Target: a volume per atom of 12.155 Å³ for KLaRu2O6 (Amm2), within 0.030 Å³. Setting: biaxial strain in the (001) plane. Method: PBEsol in the unnamed plane-wave code. The available settings are limited to 0, +1.5, +3 and +4.5 %.

We start at +3 %, which gives 12.349 Å³. +1.5 % comes next, because the value is too high and stretching a crystal usually gives it more volume. This run gives 12.172 Å³. At +1.5 % the result is 12.172 Å³, which meets the target of 12.155 Å³. That took two runs.